# The surface energy of CuAuSb2 (P-3m1) as a function of thickness of a film with (10-10) faces

We searched for the thickness of a film with (10-10) faces that brought the surface energy of CuAuSb2 (P-3m1) to 0.548 J/m², to within 0.007 J/m², using PBEsol calculations in VASP. Only a fixed set of settings was available for the simulations: 3.7, 7.4, 11.1 and 14.9 Å.

The search began at 7.4 Å, which gave 0.465 J/m².

The first value was too low. Without knowing which way to move, we ran a second calculation at 3.7 Å, which gave 0.417 J/m².

Since the last step had gone the wrong way, a run at 11.1 Å, on the opposite side, followed. It gave 0.523 J/m².

That step went the right way but not far enough, so the next run was at 14.9 Å, further on. It gave 0.551 J/m².

That was close enough to 0.548 J/m², and the search ended after four runs.

For reference, the runs appear below in the sequence in which they were performed.

| thickness (Å) | surface energy (J/m²) |
|---|---|
| 7.4 | 0.465 |
| 3.7 | 0.417 |
| 11.1 | 0.523 |
| 14.9 | 0.551 |